## Which biaxial strain in the (001) plane gives HgSe (zinc blende) the wanted volume per atom

Goal: find the biaxial strain in the (001) plane at which the volume per atom of HgSe (zinc blende) reaches 29.54 Å³, within 0.01 Å³. Calculations with PBEsol in CP2K are used to answer this. Available settings for the runs: -0.75, 0, +0.75 and +1.5 %, and no others.

First run at +0.75 %: 29.64 Å³. Result too high at this point. It is known that stretching a crystal usually gives it more volume. Following that, 0 % was tried and gave 29.55 Å³. Close enough to 29.54 Å³. Done after two runs.